At which biaxial strain in the (001) plane does the volume per atom of HfCo2MoSi2 (Pmc2_1) reach 13.70 Å³, within 0.02 Å³? Calculations with PBE in CP2K 2026.2 are used to answer this. Calculations are available at -1.5, -0.75, 0, +0.75 and +1.5 % and at no other settings.

The search opens with a run at 0 %, which gives 13.47 Å³.

With the current result too low, the next step follows from the fact that stretching a crystal usually gives it more volume. That step is +1.5 %, and its value is 13.71 Å³.

Since this falls within the tolerance, the search is complete.